Searching among crystals that contain copper for a given Fermi velocity

Among 10 crystals that contain copper, one is sought whose Fermi velocity equals 11.59 ×10⁵ m/s to within 0.30 ×10⁵ m/s. Candidates are calculated one by one with revPBE in Elk. The structures used here are those obtained by relaxation with PBEsol. Listed below is the mean atomic mass, already available, for each candidate.

| candidate | mean atomic mass (u) |
|---|---|
| Cu3Au (Cu3Au type) | 96.90 |
| Al2Cu (I4/mmm) | 39.17 |
| Nb2CuRu (P4/mmm) | 87.61 |
| Al2NiCu (P4/mmm) | 44.05 |
| Ti2CuRu (P4/mmm) | 65.09 |
| Al3Cu (Cu3Au type) | 36.12 |
| Al2Cu (antifluorite) | 39.17 |
| TiCu (P4/nmm) | 55.71 |
| MgCuBi (half-Heusler) | 98.94 |
| Al2CuRu (P4/mmm) | 54.64 |

For crystals that contain copper, earlier results indicate that the Fermi velocity is mostly lower where the mean atomic mass is higher. This serves as a guide.

Al2CuRu is calculated first and gives a Fermi velocity of 6.50 ×10⁵ m/s. The value lies below the target. Next comes Al3Cu, which has a lower mean atomic mass, namely 36.12 u, and gives 12.09 ×10⁵ m/s. To bring the value down, a candidate with a higher mean atomic mass is taken: Al2Cu (antifluorite), at 39.17 u. The result is 11.43 ×10⁵ m/s. This crystal fulfils the condition. The search ends after three runs.